We search among 13 crystals that contain selenium for one with a Debye temperature of 161.24 K within 6.00 K, computing one candidate at a time with PET-MAD-S 1.6 in UPET. The following table gives the known mean atomic mass of each candidate:

| candidate | structure | mean atomic mass (u) |
|---|---|---|
| HgAl2Se4 | I-4 | 81.49 |
| Li2HgSiTeSe3 | Cm | 75.88 |
| WSe3 | P6/mmm | 105.19 |
| Ca3SnSe4 | Pm-3m | 69.35 |
| ZnCd3Te3Se | R3m | 108.05 |
| Cd8Te4SeS3 | P3m1 | 99.05 |
| Zn3Be2Te3SeS | Pm | 70.80 |
| Mg2Cd2Te3Se | R3m | 91.90 |
| In4Se3S3 | R32 | 79.24 |
| Sn6Te2SeS3 | C2/m | 95.22 |
| Zn3Al3Sb2AsSe3 | Cm | 69.37 |
| MgHgSe2 | P-6m2 | 95.71 |
| AlCuSeS | P-4 | 50.39 |

Among crystals that contain selenium, a higher mean atomic mass has mostly gone together with a lower Debye temperature in earlier results, and the search makes use of this. The search opens with Sn6Te2SeS3. Its Debye temperature is 208.91 K. Too high. Next comes ZnCd3Te3Se, with a higher mean atomic mass of 108.05 u. We obtain 166.03 K. This crystal is the one the search looks for, and the search ends after two runs.